Finding the biaxial strain in the (001) plane that sets the band gap of Na2S (antifluorite)

We look for the biaxial strain in the (001) plane at which Na2S (antifluorite) has a band gap of 2.45 eV. A deviation of up to 0.01 eV is accepted. Each run is an LDA calculation with SIESTA. Runs can be done at -2, -1, 0, +1 and +2 % and nowhere else. Any answer has to come from one of these settings.

Starting point: 0 %. This gives 2.56 eV. The result lies above the target. A second run at -2 % should show the direction. It gives 2.62 eV. Wrong direction. A run at +1 %, on the other side, gives 2.48 eV. From a linear estimate, the target lies at about +1.6 %. We pick +2 %, the nearest available setting, and get 2.41 eV. None of the available settings hits the target of 2.45 eV. It sits between the results for the adjacent settings +1 % and +2 %. Both are outside the tolerance. Of the two, +1 % is closer, with 2.48 eV. Linear interpolation reaches the target at about +1.4 %.